## Matching a wanted elastic constant C33 within crystals that contain tantalum

Which of 12 crystals that contain tantalum has an elastic constant C33 of 205.19 GPa, within 10.00 GPa? The elastic constant C33 is calculated with PET-OMat-S in UPET 0.3.1, one candidate at a time.

The following table lists the formation energy of the candidates. All values come from earlier calculations.

| candidate | formation energy (eV/atom) |
|---|---|
| TaCrAl10 (P312) | -0.13 |
| TaNi (P4/nmm) | -0.24 |
| Hf2Ta3N5 (R-3m) | -1.27 |
| TaNbN (P4/nmm) | -0.72 |
| ZrTaNbN3 (P3m1) | -1.23 |
| TaV2N3 (P-6m2) | -1.17 |
| TaNbPt6 (P4/mmm) | -0.56 |
| Ta2NbN3 (P-6) | -1.14 |
| ScTaC2 (P6_3/mmc) | -0.57 |
| TaN (P-62m) | -1.19 |
| Ta2WMo3C3N3 (P31m) | -0.35 |
| HfTa2N3 (P-6m2) | -1.08 |

Earlier work on crystals that contain tantalum shows a trend. A higher formation energy mostly comes with a lower elastic constant C33. The next candidate is chosen with this in mind.

TaNbN is calculated first. It gives 300.82 GPa. Since the result is too high, TaNbPt6 comes next. Its formation energy of -0.56 eV/atom is higher. The calculation gives 333.83 GPa. The result for TaNbPt6 moved away from the target. This goes against the rule of thumb. So the formation energy is not all that counts. The search goes on. Since the result is too high, TaNi comes next. Its formation energy of -0.24 eV/atom is higher. The calculation gives 322.45 GPa. Too high. The next candidate should have a higher formation energy. TaCrAl10, at -0.13 eV/atom, gives 201.48 GPa. This is the crystal that was sought.